### Adjusting the in-plane stress of PdBi (Cmc2_1) by biaxial strain in the (100) plane

Using PBEsol in VASP, we look for the biaxial strain in the (100) plane at which PdBi (Cmc2_1) reaches an in-plane stress of 1.173 GPa, allowing a deviation of 0.100 GPa. We cannot choose the setting freely, because runs are possible only at -1.6, -0.8, +0.8 and +1.6 %.

We start at -0.8 % and obtain -0.639 GPa. As more stretching needs more tensile stress, and the present value is too low, the search moves towards +1.6 %. With this setting we obtain 1.184 GPa. The search ends here after two runs. At +1.6 % the value is 1.184 GPa, which meets the target.